# Screening crystals of space group Pmma for a target minimum direct gap

Among 10 crystals of space group Pmma, which reaches a minimum direct gap of 1.200 eV to within 0.100 eV? VASP calculations with r2SCAN, one candidate at a time, will tell.

The candidates and their mean nearest-neighbour distances, as obtained in earlier calculations:

```
candidate,mean nearest-neighbour distance (Å)
Sr2SO,2.7240
LaTiNO2,2.0822
ZrSiO4,1.7226
TiSiO4,1.6753
ZnCdSnO4,2.0348
LuHfNO2,2.0715
HfWO5,1.9147
HfTiO4,1.9830
AlHgNO,1.8617
YHfNO2,2.0864
```

In earlier results for crystals of space group Pmma, mean nearest-neighbour distances and minimum direct gaps mostly move in opposite directions: a larger mean nearest-neighbour distance, a smaller minimum direct gap. The selection follows this trend.

The first candidate is TiSiO4, with a minimum direct gap of 3.847 eV.

Above the target. Next is LaTiNO2, whose mean nearest-neighbour distance is larger at 2.0822 Å, with a result of 1.137 eV.

The crystal fits the target 1.200 eV. The search is finished.